The task is to determine the biaxial strain in the (0001) plane that brings the mean nearest-neighbour distance of In3GeSbSe7 (P3m1) to 2.776 Å ± 0.001 Å, by calculations with rVV10 in Quantum ESPRESSO. No setting other than -2.25, -1.5, -0.75 and 0 % is available for a run.

The search begins at 0 %, which gives 2.791 Å. The value so far is too high. Since stretching a crystal usually moves its atoms apart, the next setting is -0.75 %. It gives 2.784 Å.

A straight line through the last two runs reaches the target at about -1.61 %. The nearest available setting is -1.5 %, which gives 2.777 Å. The search ends here, after three runs. The result is within the tolerance.